### Search over strain along [0001] under uniaxial stress for a set band gap of MoSeS (P-6m2)

The question is which strain along [0001] under uniaxial stress brings the band gap of MoSeS (P-6m2) to 0.645 eV, within 0.006 eV. Calculations with PBE+D3(BJ) in VASP answer it. The set of possible settings is limited to -1, -0.5, 0, +0.5 and +1 %.

First setting: 0 %. Result: 0.676 eV.
The result lies above the target. With one point, the trend is unknown. The next run, at -0.5 %, gives 0.648 eV.
The result lies within the tolerance. No further runs are needed.